Which biaxial strain in the (001) plane gives EuBi3 (P4/mmm) a density of 10.94 g/cm³, within 0.01 g/cm³? We address this with PBEsol calculations in the unnamed code. Calculations are available only at -1.5, -0.75, 0, +0.75 and +1.5 %.

We start at 0 %. This gives 10.85 g/cm³.

The current result is too low. It is known that stretching a crystal usually lowers its density. This points to -0.75 %, which yields 10.89 g/cm³.

A linear estimate from the last two runs points to about -1.69 %. We run the closest available setting, -1.5 %. This yields 10.94 g/cm³.

The target, 10.94 g/cm³, is thus met within the tolerance. In total the search took three runs.

The table below gives every run in chronological order.

```
strain (%)  density (g/cm³)
0                     10.85
-0.75                 10.89
-1.5                  10.94
```